Out of 10 films with (001) faces that contain oxygen, which one comes to an ionisation energy of 6.34 eV, within 0.10 eV? We check the candidates one after another with PBEsol in VASP.

The mean nearest-neighbour distance of every candidate is known from previous calculations. Here they are:

| candidate | crystal structure | film | mean nearest-neighbour distance (Å) |
|---|---|---|---|
| AgAsO2(001) | C2 | 18.9 Å | 1.8979 |
| Ti3Ta2O10(001) | – | 7 Å, Ta at the surface | 1.9000 |
| Bi2O3(001) | P-42_1c | 5.5 Å | 2.1153 |
| ScGaO3(001) | Pnma | 7.5 Å | 1.9602 |
| SnSO(001) | P2_13 | 5.7 Å | 2.1665 |
| Al2Si2O7(001) | – | 9 Å, Al at the surface | 1.6426 |
| LiInSi2O6(001) | C2/c | 7.6 Å | 1.6934 |
| NaClO3(001) | P2_1/m | 18.7 Å | 1.6965 |
| NaLaO2(001) | I4_1/amd | 11.4 Å | 2.3728 |
| BaO(001) | rock salt | 16.8 Å | 2.6334 |

Previous results give us a rule of thumb for films with (001) faces that contain oxygen. When their mean nearest-neighbour distance is larger, their ionisation energy is mostly lower, and this guides the choice.

AgAsO2(001) goes first, and its ionisation energy comes out at 5.18 eV. The result is below the target, so we turn to a crystal with a smaller mean nearest-neighbour distance, namely Al2Si2O7(001) (1.6426 Å), which gives 6.96 eV. On a straight line through the last two results, the target falls at a mean nearest-neighbour distance of about 1.7315 Å. So we try NaClO3(001), the closest one left at 1.6965 Å, and get 6.76 eV. The trail ends here without a match. The pattern in the data points to a mean nearest-neighbour distance somewhere between 1.6965 Å and 1.8979 Å, but no candidate that is still untested lies in that range. Of the crystals we did try, NaClO3(001) came nearest, with 6.76 eV.